This section finds the share of Pd replaced by Ni that gives CuPd2Sn (Pmmm) a density of states near the Fermi level of 0.528 states/eV per atom, within 0.004 states/eV per atom. All runs used r2SCAN as implemented in the unnamed code. Only 0, 25, 62.5, 87.5 and 100 % are available as settings for the runs.

A first calculation at 100 % yields 0.549 states/eV per atom.

The result of the first run was too high. That run used a setting at the end of the range, so only one side was left to search. With 87.5 %, the value was 0.538 states/eV per atom.

The step was in the right direction but too short. A run at 25 % gives 0.470 states/eV per atom.

The target lies between the results at 25 % and 87.5 %. The next run is at 62.5 %, between the two. It gives 0.516 states/eV per atom.

62.5 % and 87.5 % are adjacent settings, and the target of 0.528 states/eV per atom falls between their results. Neither result lies within the tolerance. The search therefore ends without a match. The nearest result is 0.538 states/eV per atom, from 87.5 %. By linear interpolation, the target would be reached near 76 %.